## A wanted volume per atom for K2Na2I2O (I4/mmm) by adjusting the biaxial strain in the (001) plane

Sought: the biaxial strain in the (001) plane that brings the volume per atom of K2Na2I2O (I4/mmm) to 31.38 Å³, within 0.10 Å³. Each run uses PBEsol in Quantum ESPRESSO 7.5. Runs are restricted to 0, +1.2, +2.4 and +3.6 %, and the search is confined to these settings.

The first run, at 0 %, gives 30.10 Å³. It is known that stretching a crystal usually gives it more volume. Because the current value is too low, the next run used +2.4 % and obtained 31.17 Å³. The result moved the right way, though not far enough. At +3.6 %, the next run gives 31.71 Å³. Between the adjacent settings +2.4 % and +3.6 % the result crosses 31.38 Å³, but neither lands within the tolerance, so no available setting fits. The nearest result is 31.17 Å³, from +2.4 %. A straight line through both results meets the target at roughly +2.9 %.